Which of 12 crystals that contain nitrogen has a density of 5.468 g/cm³, within 0.060 g/cm³, is examined here with PBE+D2 in Quantum ESPRESSO 7.5, the density being calculated for one candidate at a time.

The table below lists the known mean atomic mass of each candidate.

```
candidate         mean atomic mass (u)
YScAl2N4 (Pmmm)                   30.5
InAlN2 (P-4m2)                    42.5
YAlN2 (P4/mmm)                    36.0
YAl3N4 (Pmmm)                     28.2
Y2ScInN4 (I-4m2)                  49.2
SrTiN2 (P4/nmm)                   40.9
InAlN2 (R3m)                      42.5
ZnSiN2 (R3m)                      30.4
Al3InN4 (P-43m)                   31.5
Si3N4 (P6_3/m)                    20.0
V2CN (P4/mmm)                     32.0
YSc2AlN4 (Pmmm)                   32.7
```

Earlier results indicate that, within crystals that contain nitrogen, the density mostly rises with the mean atomic mass: those with a higher mean atomic mass have a higher density. The search was directed on this basis.

For Si3N4, the first crystal calculated, the density comes out as 3.165 g/cm³.

This result is too low, so a crystal with a higher mean atomic mass is taken next: InAlN2 (P-4m2), with a mean atomic mass of 42.5 u. It gives 5.432 g/cm³.

This crystal meets the target within the tolerance and is thus the one being looked for.